The aim is to find, among 13 crystals that contain aluminium, one with a band gap of 0.5 eV, within 0.1 eV. Candidates are calculated one by one with AM05 in SIESTA 5.4.2. Each candidate's formation energy is already known from earlier calculations, as listed below.

| candidate | formation energy (eV/atom) |
|---|---|
| Zr3Al (P6_3/mmc) | -0.296 |
| Na2AlGaS4 (I-4) | -1.130 |
| AlBN2 (Pmc2_1) | -1.258 |
| NbAlO4 (I-4m2) | -2.832 |
| AlIn3Pd2 (Cmmm) | -0.391 |
| Al2In3BP6 (Cm) | -0.181 |
| AlGa4As2P3 (R3m) | -0.395 |
| AlCd2CuTe4 (I-42m) | -0.248 |
| CaAl2Ge2 (P-3m1) | -0.384 |
| Al2CuAg2 (Immm) | -0.029 |
| Al6Ni3Rh2Ru (Pmm2) | -0.810 |
| Al4Ni3Rh (P4/mmm) | -0.738 |
| Al2GaInN4 (P-4m2) | -0.873 |

Earlier results for crystals that contain aluminium show that those with a higher formation energy mostly have a smaller band gap. This guides the choice of candidate. Na2AlGaS4 comes first. Its band gap is 3.2 eV. The result exceeds the target, so a crystal with a higher formation energy follows. Al2CuAg2, with -0.029 eV/atom, gives 0.0 eV. The last two results, joined by a straight line, reach the target at a formation energy of about -0.201 eV/atom. Of those left, Al2In3BP6 (-0.181 eV/atom) is closest. It gives 0.5 eV. This crystal meets the target of 0.5 eV, and the search ends after three runs.